A scan over the biaxial strain in the (0001) plane to reach a wanted band gap for ZnBeTeSe (P3m1)

Using GPAW with r2SCAN+D3(BJ), we search for the biaxial strain in the (0001) plane at which ZnBeTeSe (P3m1) has a band gap of 1.70 eV, to within 0.01 eV. The geometries used here come from an earlier relaxation with PBE. Runs can be done at -1.5, -0.75, 0, +0.75 and +1.5 %, but not at any setting in between or beyond.

Our starting point is 0 %, which gives 1.80 eV.

The value is above the target, but one run alone cannot tell us which way to move. A second run at −0.75 % gives 1.83 eV.

The last step went the wrong way, so the next run is at +1.5 %, on the other side. It gives 1.71 eV.

This result is close enough, so no further runs are needed.